# Which biaxial strain in the (100) plane gives the volume per atom we want for ZrTiTe4 (P2/m)

Goal: find the biaxial strain in the (100) plane that brings the volume per atom of ZrTiTe4 (P2/m) to 29.310 Å³, give or take 0.090 Å³. Method: r2SCAN+D3(BJ), code: VASP 6.6.1. Only -2.4, -1.2, 0, +1.2 and +2.4 % are available as settings for a run.

A first calculation at 0 % yields 28.797 Å³. The value so far is too low. Since stretching a crystal usually gives it more volume, the next setting to try is +2.4 %, which gives 29.781 Å³.

From the last two runs, a straight line predicts the target at roughly +1.3 %. The nearest setting on offer is +1.2 %. It yields 29.304 Å³. That meets the target of 29.310 Å³ within the tolerance, so no further runs are needed.

Below is the full list of runs, in the same order as they were made.

| strain (%) | volume per atom (Å³) |
|---|---|
| 0 | 28.797 |
| 2.4 | 29.781 |
| 1.2 | 29.304 |